The task: find the biaxial strain in the (001) plane at which CsCl (CsCl type) has a minimum direct gap of 5.272 eV, give or take 0.010 eV. Each trial is an AM05 calculation run in SIESTA. For this exercise, a calculation can be done at -1.5, -0.75, 0, +0.75 and +1.5 %, but not in between or beyond these values.

As a starting point we take 0 %, which gives 5.350 eV. Since the result is too high and one point says nothing about the trend, we also try +1.5 %. This gives 5.182 eV. From the last two results, a straight line suggests about +0.70 %. So we try +0.75 %, the nearest available setting. The result is 5.268 eV. The result falls within the tolerance, so the search is finished after three runs.